## Adjusting the biaxial strain in the (001) plane until Mn5Pt2Re (P4/mmm) has the wanted density of states near the Fermi level

The task is to find the biaxial strain in the (001) plane at which Mn5Pt2Re (P4/mmm) has a density of states near the Fermi level of 0.716 states/eV per atom, within 0.006 states/eV per atom. I use PBE calculations in the unnamed plane-wave code for it. I can run the calculations at -3, -1.5, 0, +1.5 and +3 % and at no other settings.

Starting at 0 %, I get a value of 0.760 states/eV per atom. The value is too high. With only one run I cannot tell the direction, so I try +1.5 % next and get 0.867 states/eV per atom. That moves away from the target, so I turn around and run -1.5 %. It gives 0.714 states/eV per atom. This lies within the tolerance, so I stop the search.

For reference, this table collects every run from the text above, in the order in which I ran them.

```
strain (%)  DOS within 0.2 eV of the Fermi level (states/eV per atom)
0                                                               0.760
1.5                                                             0.867
-1.5                                                            0.714
```